Tuning the in-plane stress of W2Mo2Te5Se3 (P3m1) by biaxial strain in the (0001) plane

This entry determines the biaxial strain in the (0001) plane at which the in-plane stress of W2Mo2Te5Se3 (P3m1) reaches −2.30 GPa, within 0.30 GPa, using rev-vdW-DF2 calculations in VASP. Calculations are available only at the following settings: -1.6, -0.8, +0.8 and +1.6 %.

At +0.8 %, the starting point, the result is 1.35 GPa. At this point the value is too high. From physics, more stretching needs more tensile stress, so −1.6 % comes next, with a result of −2.98 GPa. The target now lies between the results at −1.6 % and +0.8 %, so the next run is at −0.8 %, between them. It gives −1.44 GPa. No setting meets the target. Neighbouring settings −1.6 % and −0.8 % give results on either side of −2.30 GPa, both outside the tolerance. Of the two, −1.6 % comes closest with −2.98 GPa, and a linear interpolation places the target at about −1.25 %.